At which biaxial strain in the (0001) plane does the mean nearest-neighbour distance of WN (WC type) reach 2.1894 Å, within 0.0020 Å? This is answered by calculations with PBEsol in GPAW. We can perform runs at -3, -1.5, 0, +1.5 and +3 %, but at no other settings.

We begin at 0 %, which yields 2.1814 Å.

The present result is too low, and stretching a crystal usually moves its atoms apart. This points to +1.5 % as the next setting. There the value comes out at 2.1896 Å.

The deviation from the target is now within the tolerance. The search therefore ends after two runs.